For 14 crystals of space group P4/mmm, the Young's modulus is not yet known. The crystal that reaches 80.6 GPa, within 10.0 GPa, is located by calculating the candidates successively with PET-MAD-S 1.6 in UPET. The table below gives, for each candidate, the volume per atom obtained in earlier calculations.

| candidate | volume per atom (Å³) |
|---|---|
| InAuPd2 | 16.7 |
| Ni2SO | 10.8 |
| ZrNbC2 | 12.1 |
| W3MoSe12 | 29.3 |
| BaAl4Si3 | 21.4 |
| Zr3HfN4 | 12.0 |
| TaVCN | 10.0 |
| Lu6ZnPbC2 | 20.9 |
| CdSnTeS | 26.6 |
| SnPbSe2 | 28.5 |
| Pb2SbBr | 33.3 |
| GeSnSeS | 23.7 |
| Cs2AgAsBr6 | 33.1 |
| K2ZrWO6 | 13.3 |

The choice follows a trend seen in earlier results for crystals of space group P4/mmm, in which a larger volume per atom mostly goes with a lower Young's modulus.

1. Starting with SnPbSe2, one obtains a Young's modulus of 61.3 GPa.
2. Since the value is too low, CdSnTeS is calculated next, its volume per atom (26.6 Å³) being smaller. The result is 69.1 GPa.
3. A straight line through the last two results places the target at a volume per atom of about 23.8 Å³. Of the remaining candidates, GeSnSeS comes nearest (23.7 Å³), and it gives 74.0 GPa.

This crystal therefore meets the requirement, and the search ends.